# Matching a wanted energy above the bulk within a set of sheets that contain zirconium

We search among 10 sheets that contain zirconium for one with an energy above the bulk of 0.418 J/m². A difference of 0.005 J/m² is allowed. Each candidate is calculated in turn with SevenNet-l3i5+D3(BJ) in SevenNet 0.13.0. Earlier calculations give the mean nearest-neighbour distance of each candidate. The table below lists them.

```
candidate,form,mean nearest-neighbour distance (Å)
Zr2BrN2Cl,3 layers,2.3740
ZrS2,3 layers,2.5665
ZrSe2,4 layers,2.6943
ZrSn3S8,2 layers,2.5748
ZrHfN2Cl2,2 layers,2.3312
ZrHf3S8,single layer,2.5427
ZrHfSe2S2,single layer,2.5899
Zr2Hf3S10,2 layers,2.5453
ZrNCl,single layer,2.3475
ZrHfSe3S,single layer,2.6128
```

Earlier results hold a useful hint for sheets that contain zirconium. Those with a larger mean nearest-neighbour distance tend to have a higher energy above the bulk. So the mean nearest-neighbour distance guides the search.

1. The first candidate is ZrHf3S8. Its energy above the bulk comes out as 0.383 J/m².
2. This lies below the target. So we move to a larger mean nearest-neighbour distance. ZrHfSe3S has 2.6128 Å and gives 0.413 J/m².

It is within the tolerance, so the search ends with this crystal.